Which pressure brings Si7Sn3C2 (P3m1) to the wanted mean nearest-neighbour distance

Here is how I looked for the pressure that brings the mean nearest-neighbour distance of Si7Sn3C2 (P3m1) to 2.27 Å, within 0.01 Å. All runs used PBE in CP2K 2026.2. For the setting itself, the options are limited to 0, 2, 4, 6 and 8 GPa.

The first run, at 8 GPa, gave 2.21 Å. With the current value too low, and given that pressure usually brings the atoms closer together, the sensible next step was 6 GPa. It produced 2.23 Å.

The last two runs, joined by a straight line, point to roughly 2.0 GPa. I used 2 GPa, the closest available, and it gave 2.25 Å. Going by a straight line through the last two points, about -2.0 GPa should hit the target. The nearest setting, 0 GPa, gave 2.27 Å. With that, the target of 2.27 Å is met within the tolerance, and the search is done.